Finding the strain along [0001] under uniaxial stress that gives ZnGeN2 (R3m) a target transverse strain

Which strain along [0001] under uniaxial stress gives ZnGeN2 (R3m) a transverse strain of 0.219 %, within 0.040 %? We address this with PBEsol calculations in GPAW 26.7.0. Calculations are available only at -2, -1, +1 and +2 %.

Our first run uses −2 % and returns 0.440 %. The result to date is too high. The next step follows from the fact that a crystal that is stretched in one direction usually shrinks across it. Setting −1 % gives 0.214 %. With this result inside the tolerance, the search stops.